MgZnSeS (P3m1): volume per atom against biaxial strain in the (0001) plane

At which biaxial strain in the (0001) plane does the volume per atom of MgZnSeS (P3m1) reach 22.03 Å³, within 0.03 Å³? Calculations with PBEsol in Quantum ESPRESSO answer this. The runs are limited to -1.5, -1, -0.5 and 0 %.

At 0 %, the first run yields 22.40 Å³. The current value is too high. The next setting follows from physics, because stretching a crystal usually gives it more volume. We choose -0.5 %. It yields 22.26 Å³. A linear estimate from the last two runs points to about -1.32 %. We run at -1.5 %, the closest setting available. The result is 21.97 Å³. The target lies between the results at -1.5 % and -0.5 %. The next run is at -1 %, between the two. It gives 22.12 Å³. The target of 22.03 Å³ lies between the results for -1.5 % and -1 %. Neither result is within the tolerance. The closer one is -1.5 %, with 21.97 Å³. A straight line between the two results reaches the target at about -1.30 %.

The runs appear below in the order in which they were carried out.

| strain (%) | volume per atom (Å³) |
|---|---|
| 0 | 22.40 |
| -0.5 | 22.26 |
| -1.5 | 21.97 |
| -1 | 22.12 |